**Matching a desired defect formation energy within boron interstitials**

We search 10 boron interstitials for a defect formation energy of 1.305 eV within 0.060 eV. The defect formation energy of each candidate is calculated separately with SevenNet-l3i5 in SevenNet. For each candidate, the maximum shift of a host atom has been calculated before. These values are summarised in the table that follows.

```
candidate	crystal structure	defect	max. shift of a host atom (Å)
FeNi	P4/mmm	B interstitial, cell of 33 atoms	0.120
Ti3PtSi4	Pm	B interstitial, cell of 33 atoms	1.283
AgSnSe2	R-3m	B interstitial, cell of 29 atoms	1.117
La5Bi3	P6_3/mcm	B interstitial, cell of 33 atoms	0.187
ScSe	NiAs type	B interstitial, cell of 37 atoms	0.279
Ru	hcp	B interstitial, cell of 37 atoms	0.125
Al4Ga	C2/m	B interstitial, cell of 36 atoms	0.148
ZrSi2	Cmcm	B interstitial, cell of 31 atoms	0.231
ScTaC2	R-3m	B interstitial, cell of 29 atoms	0.404
OsO2	rutile	B interstitial, cell of 25 atoms	0.340
```

Among boron interstitials, a larger maximum shift of a host atom mostly goes with a higher defect formation energy. This is known from earlier results. We use it to choose the next candidate.

1. Candidate 1 is the B interstitial in FeNi. Its defect formation energy is 0.266 eV.
2. Too low a result calls for a larger maximum shift of a host atom. The candidate the B interstitial in ScTaC2, at 0.404 Å, gives 1.679 eV.
3. The last two results, joined by a straight line, point to a maximum shift of a host atom of about 0.329 Å. The B interstitial in OsO2 is nearest among those left (0.340 Å) and gives 1.267 eV.

This value is within the tolerance. The search ends with this crystal, after three runs.